**Searching crystals of space group R-3m for a given longitudinal speed of sound**

The question here is which of 11 crystals of space group R-3m reaches a longitudinal speed of sound of 4.3 km/s, within 0.2 km/s. Candidates are calculated one after the other with PBE, using GPAW 26.7.0.

Listed below is the volume per atom for each candidate, known from calculations carried out earlier.

```
candidate  volume per atom (Å³)
AlGa                       17.6
ZrTa2B6                     9.5
CaPbF4                     16.0
SnPbSe2                    28.8
BaPbF4                     19.2
AlNi                       12.6
MnS                        16.9
AgAu                       18.0
Cs2HF                      30.7
Y2MgB6                     11.4
Nb2MoB6                     9.1
```

Within crystals of space group R-3m, previous results show an opposite trend between the two properties: as the volume per atom increases, the longitudinal speed of sound mostly decreases. The next candidate is chosen with this in mind.

First, MnS is calculated. Its longitudinal speed of sound is 5.6 km/s. Too high, so the next choice is BaPbF4, whose volume per atom is larger (19.2 Å³). The result is 3.9 km/s. By a linear estimate from the last two results, the target corresponds to a volume per atom near 18.7 Å³. The closest remaining candidate is AgAu (18.0 Å³), which yields 3.2 km/s. With AgAu, the result went the wrong way. This shows that the volume per atom is not the only factor, and the search continues from here. To bring the result up, the search picks a crystal with a smaller volume per atom: AlGa (17.6 Å³). It gives 4.1 km/s. This crystal meets the target of 4.3 km/s, which ends the search.